## A target substitution energy among lead-doped crystals that contain nitrogen

To find a crystal with a substitution energy of 6.6 eV, within 0.3 eV, among 10 lead-doped crystals that contain nitrogen, we calculate the substitution energy of the candidates one by one, with PBE in the unnamed code. The table below gives the change in volume per atom of the candidates, as found in earlier calculations.

```
candidate   crystal structure                      defect  change in volume (%)
GaN               zinc blende  Pb-doped, cell of 54 atoms                   2.3
Al2In6AsN7                 Cm  Pb-doped, cell of 32 atoms                   1.5
Ti5SnN6                  C2/m  Pb-doped, cell of 24 atoms                  14.2
AlGaB4N6                   Cm  Pb-doped, cell of 72 atoms                   3.2
ZrHfN2                    P-1  Pb-doped, cell of 32 atoms                   2.8
AlGa5N6                  P3m1  Pb-doped, cell of 48 atoms                   2.6
GaInN2                    R3m  Pb-doped, cell of 28 atoms                   3.7
Sc6In2CN                Fm-3m  Pb-doped, cell of 40 atoms                   0.1
TiNb3N4                  Imm2  Pb-doped, cell of 32 atoms                   3.4
ZrTiInN                 P-6m2  Pb-doped, cell of 32 atoms                   0.4
```

In earlier results for lead-doped crystals that contain nitrogen, the change in volume per atom and the substitution energy mostly rise together: a larger change in volume per atom tends to come with a higher substitution energy. This informs which candidate we take. The first candidate is Pb-doped AlGaB4N6, and its substitution energy comes out as 9.9 eV. We are above the target, so we move to a smaller change in volume per atom and take Pb-doped Sc6In2CN (0.1 %). The result is 0.1 eV. Treating the last two results as lying on a straight line, we expect the target near a change in volume per atom of 2.2 %. We take Pb-doped GaN, whose change in volume per atom of 2.3 % is closest, and get 4.3 eV. Too low. The next candidate, Pb-doped ZrHfN2, has a larger change in volume per atom of 2.8 % and gives 6.7 eV. That matches the target of 6.6 eV, so this crystal is the one sought.